This search covers 11 films with (100) faces. The goal is an ionisation energy of 8.0 eV within 0.2 eV, and candidates are calculated one after another using r2SCAN in the unnamed code. Previous calculations provide the mean nearest-neighbour distance for every candidate:

```
candidate,crystal structure,film,mean nearest-neighbour distance (Å)
Ba2HfSe4(100),I4/mmm,7.7 Å,2.7822
CdAg2SiS4(100),I-42m,11.0 Å,2.2481
Zn4CdTe4Se(100),Imm2,6.4 Å,2.5484
ScHfTaO6(100),P4_2nm,7.2 Å,1.9515
BaZrO3(100),I4/mcm,6.0 Å,2.1201
Ba6Sr5Ca4S15(100),–,"11 Å, Ca at the surface",2.9233
CuAsS(100),Pnma,22.5 Å,2.2593
ScTaO4(100),Cmmm,10.0 Å,1.9327
TiSi(100),Pnma,6.5 Å,2.4355
SnSiO4(100),I-4,5.3 Å,1.6924
BaY2NiO5(100),Immm,5.6 Å,2.1688
```

Among films with (100) faces, a larger mean nearest-neighbour distance has mostly gone with a lower ionisation energy in earlier results, and this guides which candidate to try next.

1. The calculation for TiSi(100), our first candidate, returns 3.0 eV.
2. That is below the target, so the next candidate should have a smaller mean nearest-neighbour distance: ScTaO4(100), whose mean nearest-neighbour distance is 1.9327 Å. It gives 6.6 eV.
3. According to a straight line through the two most recent results, the target corresponds to a mean nearest-neighbour distance of about 1.7372 Å. The candidate closest to this value is SnSiO4(100), with 1.6924 Å, and it produces 8.0 eV.

This is close enough to the target, and the search among the candidates ends here after three runs.